# Matching a target band gap within crystals of two elements

We screen 10 crystals of two elements for a band gap of 1.77 eV, allowing 0.20 eV, with sequential PBE0 calculations in VASP. Before computing these values, we optimize the structures with PBEsol.

We list the known mean atomic mass of the candidates below.

```
candidate,structure,mean atomic mass (u)
GaP,zinc blende,50
Li2S,antifluorite,15
HgS,zinc blende,116
SiO2,Fddd,20
GaSb,wurtzite,96
AlN,wurtzite,20
RuSe2,Pnnm,86
TiO2,P3_221,27
GaN,wurtzite,42
BN,wurtzite,12
```

The choice of candidates follows a trend seen in earlier results for crystals of two elements. In these, a higher mean atomic mass usually comes with a smaller band gap.

For TiO2, the first candidate, the calculation gives 5.81 eV. The value exceeds the target. We therefore choose RuSe2, whose mean atomic mass is higher at 86 u, and obtain 2.02 eV. A linear estimate from the last two results places the target near a mean atomic mass of 90 u. The nearest remaining candidate, GaSb with 96 u, yields 1.43 eV. After three runs, we close the search without a suitable crystal. To meet the target of 1.77 eV, the crystal needs a mean atomic mass between 86 u and 96 u according to the data and the search rule. No remaining candidate falls in this interval, and RuSe2 comes closest at 2.02 eV.